We want the biaxial strain in the (001) plane at which K2TaNbO6 (P4mm) has a band gap of 2.388 eV, with a tolerance of 0.030 eV. Each run is a G0W0@PBE calculation in VASP 6.6.1. All structures had first been relaxed with PBE. The properties were then calculated with another method. For this question, the set of allowed settings is fixed: -2, -1, 0, +1 and +2 %.

At 0 %, the first run gives 2.677 eV. This is too high. One run does not show which direction to go, so a second run is made at -1 %. It gives 2.845 eV. A straight line through the last two runs reaches the target at about +1.7 %. The nearest available setting is +2 %, and it gives 2.381 eV. This lies within the tolerance around the target, and the search is complete after three runs.